### Finding the biaxial strain in the (0001) plane at which GeTe (R3m) reaches a given density

At which biaxial strain in the (0001) plane does the density of GeTe (R3m) reach 6.487 g/cm³, within 0.010 g/cm³? PBEsol calculations in VASP 6.6.1 answer this. Calculations are available only at the following settings: -2.4, -1.6, -0.8 and 0 %.

The search begins at 0 %, with a result of 6.350 g/cm³. The value so far is too low. Since stretching a crystal usually lowers its density, the next run uses -0.8 %, which gives 6.406 g/cm³. By a linear estimate, the target lies at about -1.96 %. The next run uses the nearest available setting, -1.6 %, and gives 6.461 g/cm³. The direction was right and the distance too short. At -2.4 %, the value is 6.516 g/cm³. No available setting meets the target of 6.487 g/cm³. The results for the neighbouring settings -2.4 % and -1.6 % bracket it, but neither lies within the tolerance. The closest is -1.6 %, with 6.461 g/cm³. A straight line between the two results reaches the target at about -1.98 %.